I looked for the pressure at which the lattice parameter a of BN (zinc blende) reaches 3.603 Å, within 0.001 Å, by calculating it with GFN1-xTB in tblite. Only 0, 1.5, 3 and 4.5 GPa can be used as settings.

The first run, at 0 GPa, gives 3.612 Å. At this point the result was too high. It is known that pressure usually shortens the lattice parameters, so the next run used 1.5 GPa and gave 3.607 Å.

Drawing a straight line through the two most recent results puts the target at roughly 2.7 GPa. The nearest setting I can use is 3 GPa. It gives 3.603 Å. The value is within the tolerance, so the search was complete after three runs.